Of 8 crystals of space group F-43m, which reaches a mean nearest-neighbour distance of 2.466 Å, within 0.006 Å? Calculations with optB88-vdW in VASP answer this, one candidate at a time.

The mean atomic mass of each candidate is already known:

```
candidate   mean atomic mass (u)
MnGaFeCo                      60
MnFeCoSn                      72
MnInFeCo                      71
Li2GaRh                       47
BaSrZrTiO6                    46
AlNi2Ag                       63
MnFeCoGe                      61
MnAlCoSi                      42
```

Among crystals of space group F-43m, those with a higher mean atomic mass have mostly had a larger mean nearest-neighbour distance in earlier results, and the search uses this.

Starting with BaSrZrTiO6 gives a mean nearest-neighbour distance of 2.172 Å.

The result lies below the target, so MnInFeCo is tried next, as its mean atomic mass is higher (71 u). It gives 2.596 Å.

The last two results, joined by a straight line, suggest a mean atomic mass of about 63 u. The nearest candidate still available is AlNi2Ag at 63 u. It gives 2.576 Å.

Too high. Next is a crystal with a lower mean atomic mass: MnGaFeCo, at 60 u. It gives 2.462 Å.

The result is within the tolerance. This crystal is the one sought, found after four runs.